We search 12 crystals of three elements for one with a transverse speed of sound of 2.826 km/s, within 0.080 km/s, computing candidates one by one with SevenNet-l3i5 in SevenNet 0.13.0.

Earlier calculations give the mean nearest-neighbour distance of each candidate, listed below.

```
candidate,structure,mean nearest-neighbour distance (Å)
Mg4Zn3O7,Cm,2.13
MgGeN2,P3m1,1.89
Fe2CoNi,P2/m,2.51
Ta2Al3C4,P6_3/mmc,2.06
SnS2O6,Pa-3,1.61
ZrZnP,P-62m,2.61
NiSnO3,R3c,2.05
Al7Co4Rh3,P3m1,2.47
LiAlTe2,R-3m,2.87
Si5Ge6Sn,Cm,2.44
LiMg2Au,P-3m1,2.78
MnAlFe2,Heusler,2.46
```

Guiding the search is a trend seen earlier in crystals of three elements, whose members with a larger mean nearest-neighbour distance mostly show a lower transverse speed of sound. A first run on Mg4Zn3O7 yields 4.041 km/s. Too high. Moving to a larger mean nearest-neighbour distance, we try ZrZnP (2.61 Å) and get 2.014 km/s. A straight line through the last two results puts the target at a mean nearest-neighbour distance of about 2.42 Å. Of the candidates left, Si5Ge6Sn comes nearest with 2.44 Å, and it gives 2.824 km/s. With this result, the crystal that was looked for is found after three runs.